Reaching a wanted mean nearest-neighbour distance in Sc2Zn2CdPt (Amm2): a scan of the shear strain between [100] and [010]

The question here is which shear strain between [100] and [010] brings the mean nearest-neighbour distance of Sc2Zn2CdPt (Amm2) to 2.6764 Å within 0.0005 Å. It is answered with PBEsol calculations in GPAW 26.7.0. At settings other than 0, +1.2, +2.4 and +3.6 %, no runs could be done.

Starting at 0 % gives a value of 2.6833 Å. With the first run at the limit of the range and its value too high, only the settings on the far side were left to try. +1.2 % came next and gave 2.6797 Å. The last two runs give a linear estimate of about +2.3 %. The nearest setting to this is +2.4 %, where the result is 2.6763 Å. The result lies close enough to 2.6764 Å to count as a match, and the search stopped here.